### Adjusting pressure to reach a set minimum direct gap for LiBiO3 (R-3c)

Calculations with revTPSS in VASP serve to determine the pressure at which LiBiO3 (R-3c) reaches a minimum direct gap of 0.91 eV, within 0.01 eV. The accessible settings are limited to 0, 2.5, 5 and 7.5 GPa, and no intermediate values can be run.

The first run, at 0 GPa, gives 0.77 eV. Because the opening run used the extreme setting and fell short of the target, the remaining options all lie on one side of it. Next in line is 5 GPa, with a result of 0.91 eV. This is within the tolerance of the target, and the search ends.